### Finding the biaxial strain in the (0001) plane that gives ZrS2 (CdI2 type) the wanted density

This page tracks a search: what biaxial strain in the (0001) plane brings the density of ZrS2 (CdI2 type) to 4.074 g/cm³, to within 0.008 g/cm³? The calculations use PBE+D3(BJ) in GPAW. Only -2.4, -1.6, -0.8 and 0 % are available as settings for the runs.

Starting at −0.8 %, we obtain 4.020 g/cm³. With the value too low, we turn to −2.4 %, because stretching a crystal usually lowers its density. This run gives 4.130 g/cm³. The linear estimate from the last two runs points to about −1.59 %, so we run the nearest setting, −1.6 %, and get 4.074 g/cm³. With this result inside the tolerance, the search is complete.